The target is a volume per atom of 11.104 Å³ for TaC (rock salt), with a tolerance of 0.030 Å³. The setting to be varied is the biaxial strain in the (001) plane. All runs use PBEsol in SIESTA. The choice of setting is limited. A run can be made at -1.6, -0.8, 0, +0.8 and +1.6 % only.

The first setting is +1.6 %. It gives 11.272 Å³. The current value is too high. We recall that stretching a crystal usually gives it more volume. This points to 0 % as the next setting, and the calculation gives 10.970 Å³. The last two runs define a straight line. It meets the target at roughly +0.71 %. The closest setting available is +0.8 %, with a result of 11.122 Å³. This lies within the tolerance of the target, so the search ends.